Finding the thickness of a film with (001) faces at which TiGe2 (Fddd) reaches a target density of states near the Fermi level

The density of states near the Fermi level of TiGe2 (Fddd) should come to 0.765 states/eV per atom, within 0.010 states/eV per atom. Calculations in VASP 6.6.1 with PBEsol show at which thickness of a film with (001) faces this happens. All structures were relaxed with PBE before these calculations. Runs are possible only at 6.6, 8.8, 11 and 13.2 Å.

At 6.6 Å, the first result is 1.081 states/eV per atom.
The first run sits at an end of the available range, and its value is too high. This leaves settings on one side only. The next run uses 11 Å and gives 0.760 states/eV per atom.
The result is close enough to the target of 0.765 states/eV per atom. The search stops here.